# Target formation energy: candidates among crystals of space group C2/m that contain silicon

The task is to find a formation energy of −0.55 eV/atom, within 0.05 eV/atom, among 10 crystals of space group C2/m that contain silicon. Candidates are calculated one at a time using LDA in SIESTA 5.4.2. The table lists the mean nearest-neighbour distance for each candidate, taken from earlier calculations.

| candidate | mean nearest-neighbour distance (Å) |
|---|---|
| Ta6WSi7 | 2.4807 |
| ZnSiO3 | 1.7546 |
| ZrWSi4 | 2.6279 |
| NiRuSi4 | 2.3105 |
| NiIrSi4 | 2.3424 |
| Zr2Si3GeN8 | 1.8716 |
| Li3Os4Si3 | 2.3921 |
| NbWSi4 | 2.6194 |
| Nb4SiCN2 | 2.1825 |
| Cd3Os4Si3 | 2.5087 |

Among crystals of space group C2/m that contain silicon, a larger mean nearest-neighbour distance has mostly gone with a higher formation energy in earlier results, and the search uses this as a guide.

The first result, for ZrWSi4, is −0.45 eV/atom. Since the value is above the target, we turn to NbWSi4, with a smaller mean nearest-neighbour distance of 2.6194 Å. It returns −0.50 eV/atom. This is within the tolerance, so this crystal is the one sought.